The question is at which thickness of a film with (100) faces the work function of HfSi (Pnma) reaches 3.181 eV, within 0.020 eV. I answered it with PBE calculations in VASP. Before these calculations, the structures were relaxed with PBEsol. Any run would have to use one of 3.4, 6.8, 10.2 and 13.6 Å.

At 13.6 Å, the first result is 2.777 eV. Since the first run already used a setting at the end of the range, there was nowhere to go but back. Its value had been too low. I moved to 10.2 Å. That run gives 2.794 eV. Still short of the target, though in the right direction. At 6.8 Å the result is 2.871 eV. The last step helped, but not enough. 3.4 Å, further along, gives 3.180 eV. This is close enough to 3.181 eV. The search ends after four runs.